## Co3RuSi4 (R3): choosing the strain along [1-100] under uniaxial stress to reach a given density

To find the strain along [1-100] under uniaxial stress that gives Co3RuSi4 (R3) a density of 7.10 g/cm³ within 0.01 g/cm³, I ran a series of SevenNet-0 calculations with SevenNet. I could run the calculations only at the following settings: -4.5, -3, -1.5 and 0 %.

The first run, at 0 %, gave 7.07 g/cm³.

The last result was too low, and because stretching a crystal usually lowers its density, the following run used -3 %. It returned 7.14 g/cm³.

The last two runs, joined by a straight line, point to about -1.3 %. I therefore calculated at -1.5 % and obtained 7.10 g/cm³.

With this value inside the tolerance, I ended the search, having made three runs.